The target is an in-plane stress of 0.3 GPa for Ge7C (P-43m), within 0.1 GPa. We calculate with CHGNet 0.3.0 in the chgnet package to locate the biaxial strain in the (111) plane that gives it. Runs are available at -1.6, -0.8, +0.8 and +1.6 % and at no other setting.

The first run, at +1.6 %, gives 0.8 GPa.

The value so far is too high. Since more stretching needs more tensile stress, the search moves to −0.8 %, which gives −0.2 GPa.

The last two runs define a straight line that hits the target at about +0.40 %. We calculate at the nearest available setting, +0.8 %, which gives 0.3 GPa.

This is within the tolerance, so the search ends.

We collect all runs in the following table, in the order in which they are made.

```
strain (%),in-plane stress (GPa)
1.6,0.8
-0.8,-0.2
0.8,0.3
```